Finding the share of Ag replaced by Na that gives AgI (zinc blende) a chosen density

We want the share of Ag replaced by Na that brings the density of AgI (zinc blende) to 4.65 g/cm³, to within 0.10 g/cm³. Calculations with PBE in VASP are used to find it. In this workflow the setting can take the values 0, 25, 75 and 100 % and nothing in between.

The search begins with a run at 100 %, which gives 2.72 g/cm³.

The first run used the setting at one end of the available range, and its result was too low. That leaves only the settings on one side, so the workflow moves on to 25 %, which gives 4.62 g/cm³.

With that, the target is reached within the tolerance and the workflow stops.